Task: among 14 crystals that contain indium, find one whose volume per atom is 30.911 Å³, within 0.800 Å³. Candidates are computed one after another. We use rev-vdW-DF2 in VASP 6.6.1. The mean atomic mass is known for all candidates. The table gives it.

```
candidate,mean atomic mass (u)
InB5P3N3 (P-6m2),25.3
InCd (CsCl type),113.6
GaIn3Se3S (Cm),85.4
ScInAsI (P-6m2),90.4
GaInTeSe2 (P3m1),94.0
GaIn7Se8 (Cm),94.1
InGeSbTe4 (Cm),117.1
AlIn3O6 (R3),46.7
InB2As3 (Fmm2),60.2
MgIn2H8 (P-3m1),23.8
LuAl2InO6 (P4/mmm),44.0
In2PbTe2S2 (R3m),108.0
In4SeS (P3m1),95.1
Ga3In3Te2Se4 (Cm),93.7
```

We limit the rule to crystals that contain indium. For these, earlier results show that a higher mean atomic mass mostly means a larger volume per atom. The next candidate is chosen accordingly.

1. First candidate: AlIn3O6, with a volume per atom of 11.744 Å³.
2. Too low. The next candidate needs a higher mean atomic mass. We take InGeSbTe4, at 117.1 u. The result is 30.929 Å³.

This crystal is the one we were looking for. The search ends.